Goal: a change in volume per atom of −0.770 %, within 0.050 %, among 8 platinum-doped crystals. Candidates are calculated singly with PBEsol in the unnamed plane-wave code. Before the search, the distance to the site's neighbours of each candidate is known from previous calculations, as listed below.

| candidate | crystal structure | defect | mean distance to neighbours (Å) |
|---|---|---|---|
| In3Ni2 | P-3m1 | Pt-doped, cell of 30 atoms | 2.80 |
| AlNi | CsCl type | Pt-doped, cell of 32 atoms | 2.58 |
| TiO2 | P4_2/mnm | Pt-doped, cell of 24 atoms | 1.99 |
| Cr3Ir | Pm-3n | Pt-doped, cell of 32 atoms | 2.59 |
| NbN | NiAs type | Pt-doped, cell of 36 atoms | 2.36 |
| Ni3Si | Cu3Au type | Pt-doped, cell of 32 atoms | 2.52 |
| IrRu | Cm | Pt-doped, cell of 30 atoms | 2.72 |
| Nb | bcc | Pt-doped, cell of 32 atoms | 2.83 |

Guide for the search: in earlier results for platinum-doped crystals, a larger distance to the site's neighbours mostly came with a smaller change in volume per atom.

First comes Pt-doped Ni3Si, whose change in volume per atom is 1.821 %. Above the target: the next choice is Pt-doped Nb, with a larger distance to the site's neighbours of 2.83 Å, giving −0.780 %. The match is within the tolerance, so the search over crystals is complete.